# Which share of N replaced by As gives the wanted mean nearest-neighbour distance for GaN (zinc blende)

Target: a mean nearest-neighbour distance of 2.2058 Å for GaN (zinc blende), within 0.0300 Å. The setting to vary is the share of N replaced by As. All runs use r2SCAN in VASP. The search is limited to 0, 25, 50, 75 and 100 %. Runs cannot be made at any other setting.

At 100 %, the first calculation gives 2.4544 Å.

The first run used the setting at one end of the range. Its value was too high. Only settings on one side remain. The next run uses 75 %. It gives 2.2059 Å.

The result meets the target of 2.2058 Å within the tolerance. The search stops after two runs.